Which of 14 crystals of two elements has a density of 18.307 g/cm³, within 0.500 g/cm³? The density is calculated with SevenNet-0 in SevenNet 0.13.0, one candidate at a time.

Each candidate's mean atomic mass is known beforehand and is shown in the following table.

| candidate | structure | mean atomic mass (u) |
|---|---|---|
| W2Mo | I4/mmm | 154.54 |
| Co2P | antifluorite | 49.61 |
| ZrSe2 | P4_2/nmc | 83.06 |
| Nb2B | CdI2 type | 65.54 |
| MnPt3 | Cu3Au type | 160.04 |
| Co5W | Amm2 | 79.75 |
| CsSi | Cmcm | 80.50 |
| Fe2B | I4/mcm | 40.83 |
| Cu4Ag5 | I4/mmm | 88.17 |
| BaS | rock salt | 84.70 |
| NiPt3 | Cu3Au type | 160.98 |
| Ge3As4 | P6_3/m | 73.94 |
| Co2Mo | cubic Laves | 71.27 |
| IrSi | CsCl type | 110.15 |

For crystals of two elements, earlier results indicate that the mean atomic mass and the density tend to rise together: a higher mean atomic mass mostly means a higher density. The choice of candidates follows this. The first result is that of Fe2B: 7.517 g/cm³. The result lies below the target. The next candidate therefore has a higher mean atomic mass: IrSi, at 110.15 u, which gives 13.627 g/cm³. The result is too low. Turning to a higher mean atomic mass, the next candidate is W2Mo (154.54 u), which gives 15.918 g/cm³. This is too low, so a crystal with a higher mean atomic mass is next: NiPt3, whose mean atomic mass is 160.98 u. It gives 18.359 g/cm³. This matches the target of 18.307 g/cm³, so the search stops with this crystal.